### Picking a crystal by its formation energy from crystals of space group C2/m

Which of 11 crystals of space group C2/m has a formation energy of -3.6828 eV/atom, within 0.2000 eV/atom? We calculate the formation energy for one candidate at a time, with LDA in VASP 6.6.1. We start from the mean nearest-neighbour distance values of the candidates, which come from earlier calculations:

| candidate | mean nearest-neighbour distance (Å) |
|---|---|
| BiSb6 | 3.05 |
| MnCoNi2 | 2.39 |
| Hf3NbSe8 | 2.57 |
| LaMg2TaO6 | 1.99 |
| LaScO3 | 2.09 |
| ScAlInN3 | 2.08 |
| CaMgSe2 | 2.65 |
| GeSn3Se2S6 | 2.50 |
| BiP6 | 2.35 |
| BiAs6 | 2.70 |
| La2YAlO6 | 2.03 |

Earlier results show a rule for crystals of space group C2/m: if the mean nearest-neighbour distance is larger, the formation energy is mostly higher too. The choice follows this rule.

Starting with CaMgSe2, we get a formation energy of -1.5669 eV/atom. The result is above the target, so we move to a smaller mean nearest-neighbour distance. The crystal LaScO3, at 2.09 Å, gives -3.7964 eV/atom. That matches -3.6828 eV/atom closely enough, and we have found our crystal.